This entry searches 12 crystals that contain zinc for one whose minimum direct gap is 3.507 eV to within 0.080 eV. Candidates are calculated one after another with PBEsol+D3, using SIESTA 5.4.2. Structural relaxation was done separately, with PBEsol, prior to the calculations reported here. What is known beforehand is the mean atomic mass of each candidate, as given below.

```
candidate     structure  mean atomic mass (u)
MgZnSiO4     I2_12_12_1                    26
MgZn2Cd3Te6        P3m1                   105
MgZnCd2S4            Cm                    55
MgZnTe2             R3m                    86
Zn6Cd2SeS7         P3m1                    58
Zn7Se2S5          I-4m2                    55
MgZnO2             R-3m                    30
MgZn5O6            P31m                    37
Zn3HgTe2S2         P3m1                    90
Mg3ZnS4            R-3m                    33
Na2ZnSnO4          C2/m                    37
ZnSiO3             Imm2                    28
```

The choice is guided by earlier results for crystals that contain zinc, in which the minimum direct gap mostly falls as the mean atomic mass rises.

The search opens with Na2ZnSnO4, for which the result is 1.732 eV.

To bring the result up, a crystal with a lower mean atomic mass is needed, and MgZnSiO4, with a mean atomic mass of 26 u, gives 3.547 eV.

This meets the target of 3.507 eV within the tolerance, so this crystal is the match, after two runs.